The task is to find the thickness of a film with (11-20) faces at which RbSbF6 (R-3) has an electron affinity of 4.441 eV, within 0.030 eV. Calculations with PBEsol in the unnamed code provide the answer. Only the settings 3.9, 7.7, 11.6 and 15.5 Å are available for runs.

You start at 3.9 Å and obtain 3.904 eV. The first value is too low, and the setting behind it already lies at the edge of the range. The remaining candidates all lie on one side, and 11.6 Å comes next. It yields 4.514 eV. The target lies between the results at 3.9 Å and 11.6 Å, so the next run uses 7.7 Å, between the two. It gives 4.421 eV. The value is within the tolerance, and the search ends after three runs.